The question addressed here is at which pressure the minimum direct gap of LiNbO3 (R-3c) reaches 2.82 eV, within 0.01 eV, and it is answered by PBE calculations in Quantum ESPRESSO 7.5. Calculations are available only at 0, 5, 10 and 20 GPa, so the answer can be given only in terms of these settings.

At 0 GPa, the initial run produces 2.62 eV. With the first run at one end of the range producing a value that was too low, only settings lying on one side were left to examine. Of these, 10 GPa came next, and the result was 2.73 eV.

A straight line through the last two runs reaches the target at about 18.2 GPa. The nearest available setting is 20 GPa, which gives 2.82 eV. This lies within the tolerance of the target, and the search therefore ends here.